# Finding the strain along [1-100] under uniaxial stress that gives SiO2 (P3_221) a target volume per atom

Using AM05 in VASP, we looked for the strain along [1-100] under uniaxial stress at which the volume per atom of SiO2 (P3_221) equals 13.62 Å³ to within 0.02 Å³. Because runs can only be done at 0, +1, +2 and +3 %, the question has to be settled at one of these settings.

The search begins at 0 %, where the value is 13.37 Å³.

Our current value is too low. Physics points the way here: stretching a crystal usually gives it more volume. Following that, we moved to +2 % and obtained 13.63 Å³. This lies within the tolerance of the target, so the search ends here, after two runs.